At which biaxial strain in the (10-10) plane does the mean nearest-neighbour distance of Cd5SeS4 (R3m) come to 2.5243 Å? We accept results within 0.0010 Å. The calculations use PBEsol in VASP 6.6.1. Only the following settings are possible for the runs: -1.6, -0.8, 0, +0.8 and +1.6 %.

The first result, at 0 %, is 2.5345 Å.

The result was too high, so the setting had to change. From physics, stretching a crystal usually moves its atoms apart. This points to −0.8 %, which gave 2.5277 Å.

The direction was right, but the step was too small. A run at −1.6 %, further along, gives 2.5213 Å.

The settings −1.6 % and −0.8 % are neighbours. The target of 2.5243 Å lies between their results. Neither result is within the tolerance. The closest one is −1.6 %, with 2.5213 Å. A straight line between the two results reaches the target at about −1.22 %.

Every run from the steps above appears in the table below, with the first run at the top.

| strain (%) | mean nearest-neighbour distance (Å) |
|---|---|
| 0 | 2.5345 |
| −0.8 | 2.5277 |
| −1.6 | 2.5213 |